Calculations with PBEsol in FLEUR show at which thickness of a film with (110) faces the surface energy of MgO (rock salt) comes to 2.450 J/m², within 0.006 J/m². The available settings are 4.5, 7.4, 10.4 and 13.4 Å. No others can be used.

First, a run at 13.4 Å. It gives 2.324 J/m². The search started from an extreme setting. That run gave a value that was too low. All remaining settings therefore lie on one side. The next choice was 7.4 Å, which gave 2.344 J/m².

The last step went the right way but not far enough. So the next run is at 4.5 Å, further on. It gives 2.449 J/m². The result lies within the tolerance. No further runs are needed.